**Locating a required mean nearest-neighbour distance among crystals of space group Imm2**

Find, among 11 crystals of space group Imm2, one with a mean nearest-neighbour distance of 2.28 Å within 0.02 Å. Each candidate is calculated in turn with RPBE in GPAW. The candidates, with their known mean atomic mass:

| candidate | mean atomic mass (u) |
|---|---|
| LuAlGaN3 | 52.28 |
| Si2GeSn3 | 80.82 |
| VNiPt | 101.57 |
| NiPtMo | 116.57 |
| NbNiPt | 115.56 |
| GeSn3Pb2 | 140.53 |
| Ga2InN3 | 49.38 |
| Ga3AsP2 | 57.67 |
| AlGa2SbAs2 | 73.01 |
| AlGa2As2P | 57.87 |
| LuYGaN3 | 62.60 |

Guide: in earlier results for crystals of space group Imm2, the mean nearest-neighbour distance is mostly larger where the mean atomic mass is higher. Calculating NbNiPt first yields a mean nearest-neighbour distance of 2.72 Å. The result is above the target, so we move to a lower mean atomic mass and take LuYGaN3, at 62.60 u. Result: 2.29 Å. This is the crystal sought, found after two runs.